BaTiO3 (cubic perovskite): setting the density by share of O replaced by S

For BaTiO3 (cubic perovskite), runs with PBEsol in the unnamed plane-wave code search for the share of O replaced by S that brings the density to 4.51 g/cm³, within 0.08 g/cm³. At settings other than 0, 33.3, 66.7, 83.3 and 100 %, no runs can be done.

A first calculation at 0 % returns 6.19 g/cm³.
Too high: that was the outcome of the first run, made at the end of the available range. With the search now confined to one side, 33.3 % is tried next and gives 5.25 g/cm³.
By a linear estimate, the target lies at about 60 %. Running at the nearest setting, 66.7 %, yields 4.73 g/cm³.
From the last two results, a straight line suggests roughly 81 %. The nearest choice is 83.3 %, which gives 4.54 g/cm³.
The target of 4.51 g/cm³ is met within the tolerance, and the search is complete after four runs.